The mean nearest-neighbour distance of SrAg2Si2 (I4/mmm) is to be brought to 2.638 Å, within 0.001 Å, by varying the biaxial strain in the (001) plane. Each run is a PBEsol calculation in the unnamed plane-wave code. The accessible settings are limited to 0, +1, +2 and +3 %.

First run: 0 %, giving 2.629 Å. +2 % is chosen next, because the value is too low and stretching a crystal usually moves its atoms apart. It gives 2.647 Å.

Drawing a straight line through the last two results puts the target near +1.0 %. The run at +1 %, the nearest setting, gives 2.638 Å. That is within the tolerance. The search stops here, after three runs.

In order, the runs were as follows.

| strain (%) | mean nearest-neighbour distance (Å) |
|---|---|
| 0 | 2.629 |
| 2 | 2.647 |
| 1 | 2.638 |